Which share of Ge replaced by Si gives BaGeO3 (P2_12_12_1) the band gap I want

At which share of Ge replaced by Si does the band gap of BaGeO3 (P2_12_12_1) reach 4.89 eV, within 0.05 eV? I answered this with vdW-DF-cx calculations in VASP. Structure relaxation was done earlier with PBEsol, and I kept those structures here. I have 0, 25, 50, 75 and 100 % to choose from when setting up runs, and nothing in between.

I began with 0 % and got 3.77 eV. The next run uses 50 % and gives 4.09 eV. I chose it because the first run, made at the extreme setting, gave a result that was too low, so only settings on one side were left. Not far enough yet, so the next run is further along at 75 %, which gives 4.29 eV. I kept going the same way, to 100 %, and got 4.86 eV. This lies within the tolerance, which ends the search after four runs.